### Finding the biaxial strain in the (0001) plane at which NaTaN2 (R-3m) reaches a target minimum direct gap

Using VASP 6.6.1 with r2SCAN, we search for the biaxial strain in the (0001) plane that gives NaTaN2 (R-3m) a minimum direct gap of 2.004 eV, accepting any result within 0.010 eV of this value. The setup permits computations at 0, +1.5, +3 and +4.5 %, and no further settings are included in the series.

At +3 %, the starting point of the search, the result is 2.065 eV. Because the value is too high and the direction of the change is not yet known, a second calculation is carried out at 0 %, giving 2.190 eV. The linear estimate from the last two runs places the target at roughly +4.5 %, so the next run is made at +4.5 %, the nearest setting available. It gives 1.998 eV. At +4.5 % the result of 1.998 eV satisfies the target of 2.004 eV, and no further runs are needed. In total, three runs were made.